Target for ZrHfN2O (Cm): mean nearest-neighbour distance of 2.1481 Å, tolerance 0.0010 Å. The setting varied is biaxial strain in the (010) plane. Calculations use MACE-MPA-0 in MACE 0.3.16. The available settings are 0, +1.5, +3 and +4.5 %, and no others can be run.

At 0 % the result is 2.1359 Å. As stretching a crystal usually moves its atoms apart, a value that is too low calls for a step toward +1.5 %. That run gives 2.1483 Å.

That meets the target of 2.1481 Å within tolerance. Search closed after two runs. An interpolation puts exactly 2.1481 Å at roughly +1.48 %.